## Finding the biaxial strain in the (110) plane at which CaF2 (fluorite) reaches a target band gap

We wanted to find the biaxial strain in the (110) plane at which the band gap of CaF2 (fluorite) came to 9.072 eV, within 0.020 eV, and answered this with HSE06 calculations in the unnamed plane-wave code. Calculations were limited to the settings -3, -1.5, 0, +1.5 and +3 %.

At 0 %, the first calculation gave 9.349 eV. Too high, but one run alone did not reveal which way to move. A run at +1.5 % followed and gave 9.211 eV. According to a straight line through the two latest points, the target lay near +3.0 %. A run at +3 %, as close to this as possible, gave 9.071 eV. This fell within the tolerance, so the search was complete after three runs.